**Finding the strain along [111] under uniaxial stress that gives CdTe (zinc blende) a chosen transverse strain**

For CdTe (zinc blende), we search for the strain along [111] under uniaxial stress that gives a transverse strain of 0.132 %, within 0.030 %, using PBEsol as implemented in VASP. We compute this quantity only at -1, -0.5, +0.5 and +1 %.

We start at +0.5 % and obtain -0.145 %. Because a crystal that is stretched in one direction usually shrinks across it and the present value is too low, we choose -0.5 % as the next setting. It gives 0.151 %.

With this value inside the tolerance around the target of 0.132 %, the search concludes. Between the runs, an interpolation gives exactly 0.132 % at roughly -0.436 %.